### A wanted maximum zone-centre phonon frequency without LO shift within a set of crystals of space group P4_2/mmc

The task is to find, among 9 crystals of space group P4_2/mmc, one whose maximum zone-centre phonon frequency without LO shift is 659.5 cm⁻¹ to within 20.0 cm⁻¹. Each candidate is calculated in turn with PBEsol in VASP 6.6.1. For each candidate, the volume per atom is known from previous calculations. We list these values first.

| candidate | volume per atom (Å³) |
|---|---|
| CoO | 9.19 |
| AgO | 14.26 |
| CuSe | 20.52 |
| PtO | 12.71 |
| PtS | 18.31 |
| NiO | 9.60 |
| NiSe | 18.22 |
| PdO | 12.29 |
| ReW3 | 15.65 |

The search is guided by a trend seen in earlier results for crystals of space group P4_2/mmc, where a larger volume per atom mostly goes with a lower maximum zone-centre phonon frequency without LO shift.

1. The first candidate is NiSe, and its maximum zone-centre phonon frequency without LO shift comes out as 315.8 cm⁻¹.
2. To bring the result up, we pick a crystal with a smaller volume per atom, namely NiO at 9.60 Å³. The calculation gives 670.9 cm⁻¹.

This crystal meets the target of 659.5 cm⁻¹ within the tolerance, so it is the one we were looking for. The search took two runs.